At which thickness of a hydrogen-capped film with (11-20) faces does the ionisation energy of Si (P6_3/mmc) reach 5.8 eV, within 0.1 eV? We answer this with r2SCAN calculations in the unnamed code. Runs can be carried out at 3.8, 7.7, 11.5 and 15.3 Å but not in between or beyond these settings.

Our first run is at 11.5 Å and gives 4.8 eV. The value is below the target. One run alone cannot tell us the direction, so we try 7.7 Å next and obtain 5.1 eV. We are heading in the right direction but are not there yet. A run at 3.8 Å, further along, gives 5.8 eV. The result falls within the tolerance, which completes the search in three runs.

All runs mentioned above appear in the table below, arranged in the order in which they were performed.

```
thickness (Å)  ionisation energy (eV)
11.5                              4.8
7.7                               5.1
3.8                               5.8
```